The mean nearest-neighbour distance of YSe (rock salt) is to be brought to 2.832 Å, within 0.002 Å, by adjusting the pressure. All runs use PET-OMAD-S in UPET. Only the settings 0, 1, 2, 3 and 4 GPa are accessible to the calculations.

At 0 GPa, the initial calculation yields 2.845 Å.

At this stage the result is too high. It is known that pressure usually brings the atoms closer together. The search therefore moves to 2 GPa, where the value is 2.819 Å.

A straight line through the last two runs reaches the target at about 1.0 GPa. The nearest available setting, 1 GPa, gives 2.832 Å.

With this result inside the tolerance, the search stops.